## Selection by bulk modulus among crystals that contain platinum

Target: a bulk modulus of 118.58 GPa within 10.00 GPa, among 16 crystals that contain platinum. Each candidate is calculated in turn with r2SCAN in the unnamed code. For each candidate, the volume per atom from earlier calculations is as follows.

| candidate | structure | volume per atom (Å³) |
|---|---|---|
| PtTeS | F-43m | 25.18 |
| MnPtSb | half-Heusler | 19.99 |
| La4Pt4BiSb3 | P-43m | 26.94 |
| VPt3 | Cu3Au type | 14.81 |
| Au7Pt | Fm-3m | 17.20 |
| PtRhRu2 | I4/mmm | 13.96 |
| Cu2PtRh | P4mm | 13.06 |
| NiPtAs4 | P2_1/c | 17.03 |
| TiAl2Pt | Heusler | 14.93 |
| PdPt3Si4 | Pm | 15.00 |
| PtRhIr2 | I4/mmm | 14.33 |
| MnCo5Pt2 | I4/mmm | 12.60 |
| Cs2PtI2Cl2 | Cmmm | 41.79 |
| Al5Co4Pt | P4/mmm | 11.90 |
| TiPt3 | Cu3Au type | 15.07 |
| NaPt2 | cubic Laves | 17.63 |

For crystals that contain platinum, earlier results link a larger volume per atom mostly to a lower bulk modulus. The search uses this to choose candidates.

For PtRhIr2, the first candidate, the bulk modulus is 327.47 GPa. This is too high, so a crystal with a larger volume per atom comes next: La4Pt4BiSb3, with 26.94 Å³. It gives 89.17 GPa. A straight line through the last two points calls for a volume per atom of about 25.38 Å³. PtTeS, whose volume per atom is 25.18 Å³, comes nearest and gives 50.71 GPa. The result for PtTeS goes the wrong way, showing that volume per atom is not all that counts. The search continues. To bring the value up, NaPt2 with a smaller volume per atom (17.63 Å³) is calculated next: 138.69 GPa. The last two results, joined by a straight line, reach the target at a volume per atom of about 19.36 Å³. Of the remaining crystals, MnPtSb with 19.99 Å³ is closest. It gives 117.87 GPa. This crystal meets the target 118.58 GPa within the tolerance and ends the search after five runs.